The biaxial strain in the (0001) plane required for the in-plane stress of Al (hcp) to reach 0.67 GPa, within a tolerance of 0.10 GPa, is located by a series of EAM runs in LAMMPS. Calculations were restricted to -1, -0.5, +0.5 and +1 %.

An initial run at -0.5 % yields -0.75 GPa. +1 % was tried next, because the value so far was too low and more stretching needs more tensile stress. It gave 1.36 GPa. The target is estimated at roughly +0.51 % by a straight line through the last two points. The calculation is performed at the nearest available setting, +0.5 %, giving 0.70 GPa. This result is within the tolerance, so the search was concluded.